Which of 9 crystals of space group I-4m2 has a formation energy of -0.8451 eV/atom, within 0.1000 eV/atom? The formation energy is calculated with LDA in VASP, one candidate at a time.

Earlier calculations give the mean nearest-neighbour distance of each candidate:

\begin{tabular}{lr}
\hline
candidate & mean nearest-neighbour distance (Å) \\
\hline
In3As2P & 2.575 \\
RbCd2AsSe & 2.705 \\
ZrHfGe2O8 & 1.800 \\
Cd4SnSeS4 & 2.543 \\
ZrHfSi2O8 & 1.703 \\
ZnCd6S7 & 2.460 \\
Ga2GeTe2Se2 & 2.606 \\
Ti4CN & 2.044 \\
Hg3SeS2 & 2.548 \\
\hline
\end{tabular}

Earlier results for crystals of space group I-4m2 show that a larger mean nearest-neighbour distance mostly goes with a higher formation energy. This guides the choice.

The first run, on Hg3SeS2, yields -0.2234 eV/atom.

The value exceeds the target, which points to a smaller mean nearest-neighbour distance. ZnCd6S7, with 2.460 Å, gives -0.6977 eV/atom.

Above the target. Next is Ti4CN, whose mean nearest-neighbour distance is smaller at 2.044 Å, giving -1.1346 eV/atom.

The search ends without a match. The results so far and the rule that guided the search indicate that the wanted crystal should have a mean nearest-neighbour distance between 2.044 Å and 2.460 Å, but no untried candidate falls in that range. The closest result was that of ZnCd6S7, at -0.6977 eV/atom.